The question is at which biaxial strain in the (0001) plane the maximum zone-centre phonon frequency without LO shift of GaInTeSe (R3m) reaches 258.3 cm⁻¹, to within 0.6 cm⁻¹. We answer it by calculation with PBE+D3(BJ) in VASP 6.6.1. It is worth stating the constraint explicitly: the only settings available for runs are -3, -2, -1 and 0 %.

We begin at 0 % and obtain 245.3 cm⁻¹. The first run used a setting at one end of the available range, and its value came out too low. Only settings on one side remain, so the next run uses −1 %. It gives 249.2 cm⁻¹.

The straight line through the two most recent results crosses the target close to −3.3 %. So we run at −3 %, the nearest setting, and get 258.1 cm⁻¹. This is within the tolerance, and the search is complete after three runs.

The table below lists every run described above, in the order in which they were made.

```
strain (%),"max. phonon at Γ, no LO shift (cm⁻¹)"
0,245.3
-1,249.2
-3,258.1
```